**Adjusting the density of AlInO3 (R3c) by biaxial strain in the (11-20) plane**

The biaxial strain in the (11-20) plane is varied until the density of AlInO3 (R3c) equals 6.157 g/cm³ to within 0.020 g/cm³. Each run is a calculation with PBEsol in GPAW. The set of admissible settings is restricted to 0, +1.5, +3 and +4.5 %.

The first run, at +3 %, gives 5.914 g/cm³.

The present value is too low. As stretching a crystal usually lowers its density, the appropriate next setting is 0 %. The calculation at this setting gives 6.148 g/cm³.

As this lies within the tolerance, the search terminates here.